Selection of a crystal by band gap from crystals of space group Cm

Among 8 crystals of space group Cm, one with a band gap of 1.244 eV, within 0.010 eV, was sought. Candidates were calculated one after another with G0W0@r2SCAN in VASP 6.6.1. The geometries came from an earlier relaxation with r2SCAN+D3(BJ). Known values of the mean atomic mass for the candidates were as follows.

| candidate | mean atomic mass (u) |
|---|---|
| AlIn7S8 | 67.95 |
| WMo3SeS7 | 64.59 |
| WMoS4 | 68.01 |
| In2TeSe | 109.05 |
| WMo3Se6S2 | 84.14 |
| AlIn7Te8 | 115.72 |
| AlIn7Se8 | 91.41 |
| WMo3Se4S4 | 76.32 |

Among crystals of space group Cm, a higher mean atomic mass had mostly gone with a smaller band gap in earlier results. The search used this as a guide, within crystals of space group Cm only.

First, AlIn7Te8 was calculated. Its band gap came out as 1.190 eV. Below target, so the search moved to a lower mean atomic mass: In2TeSe (109.05 u) gave 1.234 eV. This crystal met the target, so the search stopped here.